Here the question is which of 9 crystals with the rock-salt structure that contain carbon reaches a density of 15.1 g/cm³, give or take 0.4 g/cm³. The density is computed for one candidate at a time, with SevenNet-0 in SevenNet 0.13.0.

The table gives the known mean atomic mass of every candidate.

```
candidate  mean atomic mass (u)
SiC                       20.05
MoC                       53.98
VC                        31.48
HfC                       95.25
TiC                       29.94
TaC                       96.48
WC                        97.93
NbC                       52.46
GeC                       42.32
```

Earlier results for crystals with the rock-salt structure that contain carbon show that those with a higher mean atomic mass mostly have a higher density, and we use this to guide the choice.

Starting with SiC, we obtain 4.0 g/cm³. Because the last result is too low, the next choice is WC, a crystal with a higher mean atomic mass (97.93 u). It gives 15.3 g/cm³. This crystal therefore meets the target of 15.1 g/cm³, and the search is complete.